Goal: find the strain along [001] under uniaxial stress at which MgCd2HgTe4 (Cm) has a mean nearest-neighbour distance of 2.8133 Å (±0.0007 Å). All runs used WC in SIESTA 5.4.2. Runs are only available at -2.4, -1.2, 0, +1.2 and +2.4 %.

The first run, at 0 %, gives 2.8100 Å. Since stretching a crystal usually moves its atoms apart and the value so far is too low, +2.4 % is the next setting to try. It gives 2.8165 Å. A linear estimate from the last two runs points to about +1.2 %, so I ran the nearest setting, +1.2 %: 2.8137 Å. That is within the tolerance, so the search stops here.